Among 11 crystals that contain silicon, one is to be found whose minimum direct gap equals 6.98 eV within a tolerance of 0.20 eV. The candidates are calculated one after another, with r2SCAN in GPAW. Before the values were computed, the structures were relaxed with PBEsol.

The mean atomic mass of each candidate is already known and is listed below.

```
candidate        mean atomic mass (u)
SiO2 (P4_12_12)                  20.0
SiSnC2 (P3m1)                    42.7
SiC (Pnnm)                       20.0
ScInSi2O7 (C2)                   29.8
SiO2 (P3_121)                    20.0
MgZnSi2O6 (R3)                   24.2
Si5Ge (Pm)                       35.5
Si3N4 (P6_3/m)                   20.0
Si2CO6 (C222)                    18.2
Si5Ge3 (P-4m2)                   44.8
Si3SnO8 (P3m1)                   27.6
```

For crystals that contain silicon, earlier results indicate that the minimum direct gap is mostly smaller where the mean atomic mass is higher. This trend is used in choosing the next candidate.

1. The search is begun with SiSnC2, for which 2.31 eV is obtained.
2. This is too low, so a crystal with a lower mean atomic mass is taken next: MgZnSi2O6, whose mean atomic mass is 24.2 u. It gives 5.56 eV.
3. A value below the target calls for a crystal with a lower mean atomic mass. The choice falls on Si2CO6 (18.2 u), which yields 6.80 eV.

The search is concluded here, as this crystal gives the required value.